For GaSBr (Pmmn), we search for the strain along [010] under uniaxial stress that gives a band gap of 1.328 eV within 0.010 eV, calculating each setting with PBE+D3(BJ) in VASP 6.6.1. Keep in mind that calculations are available only at -3.6, -2.4, -1.2 and 0 %, so the answer has to be one of these settings.

The first run, at 0 %, gives 1.444 eV. Result of the first run, at an extreme setting: too high. Settings on one side are therefore excluded, and -1.2 % is run next. It gives 1.418 eV. We moved in the right direction but fell short, so the next run is at -3.6 %, further on. It gives 1.299 eV. Since -3.6 % and -1.2 % bracket the target, the next run is at -2.4 %, in between. We obtain 1.361 eV. The search ends without a match. The neighbouring settings -3.6 % and -2.4 % give results on either side of 1.328 eV, and both fall outside the tolerance. Of the two, -3.6 % comes closest, at 1.299 eV. Interpolating linearly between them puts the target at about -3.0 %.

The table below lists all runs described above, in the order in which they were made.

```
strain (%),band gap (eV)
0,1.444
-1.2,1.418
-3.6,1.299
-2.4,1.361
```